# The band gap across crystals that contain chlorine: locating a target value

We search 10 crystals that contain chlorine for one with a band gap of 4.66 eV within 0.10 eV, calculating band gap with HSE06@PBE in GPAW for one candidate at a time. Geometries were taken from a preceding PBE relaxation. The mean atomic mass of each candidate is known beforehand and listed below.

| candidate | mean atomic mass (u) |
|---|---|
| Na3LiH8Cl4O4 (C2/m) | 14.5 |
| CaClF (P4/nmm) | 31.5 |
| Cs3K2Cl5 (P4/mmm) | 65.4 |
| Cs2InBiBrCl5 (I4mm) | 84.7 |
| LiYNCl (R3m) | 36.3 |
| CsTlICl (P4mm) | 124.9 |
| Cs2Pb2Cl5F (Amm2) | 87.6 |
| Sr2TeCl2 (Ibam) | 74.7 |
| CsCl (CsCl type) | 84.2 |
| BaCl2 (P-62m) | 69.4 |

For crystals that contain chlorine, a smaller band gap is mostly found together with a higher mean atomic mass, according to earlier results. Candidates are chosen accordingly.

The search starts with BaCl2: 5.89 eV. Since the result is too high, the next candidate has a higher mean atomic mass. Cs2Pb2Cl5F, with 87.6 u, gives 3.30 eV. Assuming a straight line through the last two results, the target lies at a mean atomic mass of about 78.0 u. Sr2TeCl2 (74.7 u) is closest and yields 3.36 eV. We find no crystal that meets the criterion. The expected mean atomic mass lies between 69.4 u and 74.7 u, as inferred from the computed values and the rule used to select candidates. None of the candidates not yet computed has a mean atomic mass in that range. The closest computed value, 5.89 eV, belongs to BaCl2.